Finding the biaxial strain in the (001) plane that gives MgZnSe2 (P-4m2) the minimum direct gap we want

Here we're looking for the biaxial strain in the (001) plane that gives MgZnSe2 (P-4m2) a minimum direct gap of 2.865 eV, within 0.010 eV. The calculations are done with HSE06 in VASP. The geometries come from an earlier relaxation with r2SCAN. Keep in mind that the choices are 0, +0.75, +1.5 and +2.25 %. We can't do a run at any other setting.

The first run, at 0 %, gives 2.923 eV. Too high on the first try, and that was at the end of the range, so there is nothing further in that direction. We go to +0.75 %, which comes out at 2.861 eV. This is close enough to 2.865 eV, within the tolerance, so the search is done after two runs. Between the runs, exactly 2.865 eV would fall at approximately +0.702 %, by interpolation.